The target is a mean nearest-neighbour distance of 2.3967 Å for Si3Ge5 (Pmm2), with a tolerance of 0.0005 Å. We vary the strain along [100] under uniaxial stress and compute each setting with r2SCAN in VASP. The setup permits runs at -1.5, -0.75, 0, +0.75 and +1.5 %. No intermediate or further settings enter the calculation.

The first run, at 0 %, gives 2.4049 Å.

So far the value is too high. We know that stretching a crystal usually moves its atoms apart. The next run therefore uses -1.5 % and returns 2.3969 Å.

The result meets the target of 2.3967 Å within the tolerance, so the search stops here.